Target: a band gap of 1.053 eV, within 0.200 eV. Candidates: 14 crystals of space group C2. Each is calculated with HSE06@PBE in GPAW, one at a time. Structures were taken from an earlier relaxation with PBEsol.

The candidates and their known mean atomic mass are listed here.

| candidate | mean atomic mass (u) |
|---|---|
| Ge3SnO8 | 38.7 |
| SiS2 | 30.7 |
| HfSi2O6 | 36.7 |
| CsRbRe2N4F4 | 60.2 |
| Mg2ZnCdW4O16 | 50.7 |
| Zn6Te4SeS | 84.5 |
| SnO2 | 50.2 |
| LaLuSi2O7 | 43.8 |
| GeO2 | 34.9 |
| LiAgP2S6 | 36.9 |
| Si4Sn | 46.2 |
| LaYNb2O8 | 45.1 |
| Al2Ga2In2SbAs5 | 76.6 |
| SiO2 | 20.0 |

For crystals of space group C2, a higher mean atomic mass mostly goes with a smaller band gap. The choice of candidate follows this.

The first candidate is LiAgP2S6. Its band gap comes out at 2.334 eV. This is too high. A crystal with a higher mean atomic mass is next: Si4Sn, with 46.2 u. It gives 1.042 eV. This is the crystal sought. The search ends after two runs.